This entry determines, by calculations with PBE in VASP 6.6.1, the strain along [001] under uniaxial stress that brings the transverse strain of AlIn5P6 (P-4m2) to 0.79 % within 0.08 %. Results can be obtained at -2.4, -1.2, +1.2 and +2.4 % and at no other setting.

A first run at -1.2 % gives 0.41 %.

It is known that a crystal that is stretched in one direction usually shrinks across it. With the current value too low, the appropriate next setting is therefore -2.4 %, giving 0.83 %.

The result meets the target within the tolerance, and the search stops here, after two runs.